This search looks through 9 crystals that contain zinc for a minimum direct gap of 0.752 eV, within 0.100 eV. I ran PBEsol calculations in VASP 6.6.1 for one candidate after another. The table below gives the volume per atom of each candidate, taken from earlier calculations.

```
candidate   structure  volume per atom (Å³)
Zn2Cd2SeS3         Cm                  22.6
Ca2ZnCl2O2     I4/mmm                  16.1
ZnSiCS           P3m1                  13.8
V2Zn2O7          C2/m                  12.0
Mg2ZnCdS4        P3m1                  22.2
ZnCd5Te6           R3                  33.1
Zn4HgTe5          R3m                  29.2
Zn4Te3Se          R3m                  26.5
Mg4ZnO5          I4/m                   9.4
```

Among crystals that contain zinc, earlier results indicate that a larger volume per atom usually comes with a smaller minimum direct gap. This tells me which candidate to try.

I started with Mg4ZnO5 and obtained 3.843 eV.

To bring the value down, I picked ZnCd5Te6, with a larger volume per atom (33.1 Å³), and got 0.729 eV.

With this result inside the tolerance, I have found the crystal, after two runs.